For B2PN (R3m), the aim is a volume per atom of 8.757 Å³, within 0.007 Å³, and the strain along [0001] under uniaxial stress needed for it is sought through calculations with PBEsol in VASP. Runs could be performed at 0, +0.8, +1.6 and +2.4 % and at no other settings.

To begin with, a run at 0 % gives 8.709 Å³. Here the value was too low, and stretching a crystal usually gives it more volume. The next setting chosen on that basis was +1.6 %, giving 8.805 Å³. The last two runs, joined by a straight line, point to about +0.80 %. The closest available setting, +0.8 %, gives 8.757 Å³. That result is within the tolerance, and no further runs were needed.